We ask which of 10 films with (10-10) faces that contain arsenic has a minimum direct gap of 0.27 eV, within 0.03 eV, and calculate the minimum direct gap one candidate at a time with PBEsol in the unnamed plane-wave code.

Each candidate already has a calculated mean nearest-neighbour distance, shown in the table.

```
candidate               crystal structure                     film  mean nearest-neighbour distance (Å)
AlGaInAs3(10-10)                   P6_3mc                   10.6 Å                                2.469
InAs(10-10)                      wurtzite                   18.7 Å                                2.615
Al2Ga2In2As3P3(10-10)                   –    7 Å, P at the surface                                2.395
Zn6As3BrCl2(10-10)                   P31m                   12.3 Å                                2.359
Al4SbAs3(10-10)                         –  14 Å, Sb at the surface                                2.468
In6SbAs3P2(10-10)                    P31m                   19.3 Å                                2.586
In6SbAs2P3(10-10)                    P31m                   19.2 Å                                2.574
Al3In3SbAs3P2(10-10)                 P31m                    6.2 Å                                2.442
Al2Ga2In2Sb3As3(10-10)                  –   7 Å, Sb at the surface                                2.530
Al4As3N(10-10)                          –   14 Å, N at the surface                                2.252
```

Earlier work on films with (10-10) faces that contain arsenic shows the minimum direct gap mostly falling as the mean nearest-neighbour distance rises, so candidates with a larger mean nearest-neighbour distance are expected to have a smaller minimum direct gap.

The first candidate is Al4SbAs3(10-10), and its minimum direct gap comes out as 0.76 eV. Too high. The next candidate, InAs(10-10), has a larger mean nearest-neighbour distance (2.615 Å) and yields 0.29 eV. This crystal is the one the search looks for, so it ends here.